At which share of Si replaced by As does the lattice parameter a of Si5Ge (Imm2) come to 3.95 Å, within 0.01 Å? We answered this with PBEsol calculations in CP2K. Only 0, 4, 10 and 20 % are available as settings for the runs.

Starting at 4 %, we obtain 3.90 Å.

The value is too low, and one run does not show which way to go. A run at 10 % gives 3.91 Å.

The target was not yet reached, so we went on to 20 %. It gives 3.95 Å.

This meets the target within the tolerance. The search required three runs.